# Which of the crystals that contain nickel has the wanted bulk modulus

Below, 11 crystals that contain nickel are examined one at a time until one has a bulk modulus within 5.0 GPa of 116.0 GPa. Each bulk modulus is calculated with PBE in the unnamed code.

Earlier calculations provide the volume per atom for all candidates. They are collected here.

```
candidate            volume per atom (Å³)
NiCuAgSn (F-43m)                     15.4
Zr4Ni3PdSn4 (P-43m)                  20.0
ZrNiRuSi2 (I-4m2)                    14.7
NiAuSn8 (C222)                       24.9
NiRuSiSn (Pmn2_1)                    16.0
Zn4Ni2PdPt (Pmmm)                    13.3
NiAu7 (Fm-3m)                        17.1
La2NiSnO6 (P2_1/c)                   13.3
NiPb3P4 (I-42m)                      26.1
Fe4Co3Ni (I4/mmm)                    11.5
NiSnPF (P4/mmm)                      17.4
```

We rely on a trend seen in earlier results for crystals that contain nickel. Those with a larger volume per atom mostly have a lower bulk modulus.

The search begins with Zn4Ni2PdPt, and the result is 150.9 GPa. Since the result exceeds the target, the next choice is NiAu7, whose volume per atom of 17.1 Å³ is larger. It yields 145.3 GPa. The result lies above the target, so the search moves to a larger volume per atom. Zr4Ni3PdSn4, at 20.0 Å³, gives 120.8 GPa. So this is the crystal that was looked for, and no further candidates need to be checked.